Of 11 films with (0001) faces, the aim was to identify one with a work function of 3.9 eV, to within 0.1 eV. The work function was obtained with PBE in GPAW, candidate by candidate. Earlier calculations had provided the mean nearest-neighbour distance for every candidate. These values are given in the following table.

\begin{tabular}{lrrr}
\hline
candidate & crystal structure & film & mean nearest-neighbour distance (Å) \\
\hline
Mg2ScCd(0001) & – & 7 Å, Mg at the surface & 3.0740 \\
GePb(0001) & – & 12 Å, Ge at the surface & 3.1131 \\
Ag(0001) & hcp & 14.5 Å & 2.9235 \\
Pt2Ru3(0001) & – & 11 Å, Pt at the surface & 2.6510 \\
Cs(0001) & hcp & 8.8 Å & 5.4589 \\
Al3Cu2(0001) & – & 12 Å, Cu at the surface & 2.6098 \\
Sc(0001) & hcp & 20.6 Å & 3.1816 \\
LiAg2(0001) & P-3m1 & 13.7 Å & 2.7560 \\
Mg7Au3Hg2(0001) & – & 13 Å, Hg at the surface & 2.7776 \\
Rh(0001) & hcp & 6.6 Å & 2.6821 \\
MoSi2(0001) & P6\_222 & 6.6 Å & 2.5263 \\
\hline
\end{tabular}

For films with (0001) faces, a larger mean nearest-neighbour distance had mostly coincided with a smaller work function in earlier results, so candidates were selected with this in mind.

Starting with Mg7Au3Hg2(0001), the work function was found to be 4.2 eV.

The value exceeded the target, and Mg2ScCd(0001), whose mean nearest-neighbour distance of 3.0740 Å was larger, was calculated next. It gave 3.9 eV.

This crystal met the target within the tolerance, which concluded the search after two runs.